Progress on finding a wanted effective hole mass among crystals that contain silicon

Among 11 crystals that contain silicon, we look for an effective hole mass of 0.490 mₑ within 0.100 mₑ, running PBE calculations in VASP for one candidate at a time. Earlier calculations give the band gap for each candidate, as the table lists.

| candidate | band gap (eV) |
|---|---|
| ZrHfSi2O8 (I-4) | 4.266 |
| CaLi2Si2O6 (R-3) | 3.166 |
| Sc2SiSnO7 (Cm) | 3.805 |
| Si3SnC4 (R3m) | 0.583 |
| TiSiO4 (Fmmm) | 3.356 |
| SiGe2SnO8 (P3) | 2.947 |
| Zr3Si5C8 (P3m1) | 0.829 |
| Si2GeSn3C6 (Cm) | 1.068 |
| Hf2SiSnO8 (Pc) | 2.808 |
| ZnSiAsP (I2_12_12_1) | 1.202 |
| LiSiBO4 (I-4) | 6.448 |

The choice follows a trend from earlier results for crystals that contain silicon: where the band gap is larger, the effective hole mass is mostly larger.

1. Our first calculation, for Hf2SiSnO8, yields an effective hole mass of 2.097 mₑ.
2. Too high. We therefore turn to Si3SnC4, whose band gap is smaller at 0.583 eV, and obtain 0.556 mₑ.

With this result the crystal matches 0.490 mₑ, and the search stops after two runs.